## Matching a desired density of states near the Fermi level within a set of crystals that contain niobium

Among 11 crystals that contain niobium, I looked for one with a density of states near the Fermi level of 0.320 states/eV per atom within 0.030 states/eV per atom, calculating the density of states near the Fermi level with PBEsol in the unnamed plane-wave code for one candidate at a time. From earlier calculations, I compiled the volume per atom of all candidates, as listed below.

\begin{tabular}{lrr}
\hline
candidate & structure & volume per atom (Å³) \\
\hline
NbCoMo & Ima2 & 14.336 \\
NbN & NiAs type & 10.437 \\
Zr2TiNbN4 & P-6m2 & 10.805 \\
TaNb2C3 & P-3m1 & 10.991 \\
Nb2AlN & R-3m & 13.945 \\
NbWMo2 & Cmmm & 15.890 \\
TaNbMo2 & Cmmm & 16.321 \\
ZrNbSi & P3m1 & 18.840 \\
NbAlC & R3m & 12.452 \\
NbVN2 & P3m1 & 11.604 \\
NbPtMo2 & P4/mmm & 15.671 \\
\hline
\end{tabular}

The choice of candidates was guided by earlier results for crystals that contain niobium, in which a larger volume per atom was mostly accompanied by a higher density of states near the Fermi level.

The search opened with TaNbMo2, which yielded 0.644 states/eV per atom. That is too high. Moving to a smaller volume per atom, I calculated Nb2AlN, whose volume per atom is 13.945 Å³, and found 0.734 states/eV per atom. The calculation for Nb2AlN departs from the rule of thumb, moving away from the target. Other factors besides the volume per atom evidently play a role. I proceeded with the search. With the result too high, I selected NbN, which has a smaller volume per atom of 10.437 Å³. It yielded 0.200 states/eV per atom. Drawing a straight line through the two most recent points, I expect the target at a volume per atom of roughly 11.225 Å³. I therefore calculated TaNb2C3, whose volume per atom of 10.991 Å³ is the closest left, and obtained 0.333 states/eV per atom. This agrees with 0.320 states/eV per atom within the tolerance, so no further candidates needed to be examined.